We sought the biaxial strain in the (001) plane at which the mean nearest-neighbour distance of AuRhPb4 (I422) reaches 3.033 Å, within 0.001 Å, using PBE calculations in CP2K. Runs can be carried out only at -1, 0, +1 and +2 %, with no intermediate settings.

The first run, at 0 %, gives 3.035 Å. So far the value is too high. It is known that stretching a crystal usually moves its atoms apart, and the search therefore continues with -1 %, for which we obtain 3.033 Å. Since this is within the tolerance, the search is complete after two runs.